Density of BiSbTe3 (R3m) as a function of share of Te replaced by Se

Aim: to find the share of Te replaced by Se at which the density of BiSbTe3 (R3m) reaches 6.89 g/cm³, within 0.02 g/cm³. Method: PET-OMat-S+D3(BJ) calculations in UPET. Calculations can be carried out at the following settings only: 0, 33.3, 66.7 and 100 %.

First setting: 66.7 %. Result: 7.03 g/cm³.

This is too high. As the direction is not yet known, a second run is made at 33.3 %, giving 7.11 g/cm³.

Since the last step increased the distance to the target, the search turns to the other side, at 100 %, where the result is 6.89 g/cm³.

This meets the target of 6.89 g/cm³ within the tolerance, and the search stops here.